The Debye temperature of crystals of space group I-4m2 that contain arsenic compared with a target value

Which of 12 crystals of space group I-4m2 that contain arsenic has a Debye temperature of 383.3 K, within 9.0 K? The Debye temperature is calculated for one candidate at a time, with PET-MAD-S 1.6 in UPET 0.3.1.

Below, the mean atomic mass, already known for every candidate, is listed.

| candidate | mean atomic mass (u) |
|---|---|
| Ga5As4P | 67.9 |
| Ga3SbAs2 | 80.1 |
| GaIn2As2P | 80.0 |
| Al8Sb4As3P | 59.9 |
| AlIn2Sb2As | 95.8 |
| GaIn2As3 | 87.4 |
| Ga5AsN4 | 48.0 |
| Al5As4P | 46.6 |
| Al2GaAsN2 | 37.8 |
| AlGa2As2P | 57.9 |
| In5As4P | 90.5 |
| Ga2InB2As5 | 65.0 |

Earlier results for crystals of space group I-4m2 that contain arsenic show that those with a higher mean atomic mass mostly have a lower Debye temperature. This was used to guide the choice of candidates.

1. First, Al5As4P is calculated, giving a Debye temperature of 405.5 K.
2. Since the value is too high, a candidate with a higher mean atomic mass is chosen. Ga5AsN4 (48.0 u) gives 470.1 K.
3. Against expectation, Ga5AsN4 gives a value further from the target. The mean atomic mass thus does not account for everything, and further candidates are calculated. A crystal with a higher mean atomic mass is required, as the last value is too high. Ga2InB2As5, whose mean atomic mass is 65.0 u, yields 379.4 K.

The target 383.3 K is thereby met, so this crystal was taken as the one looked for.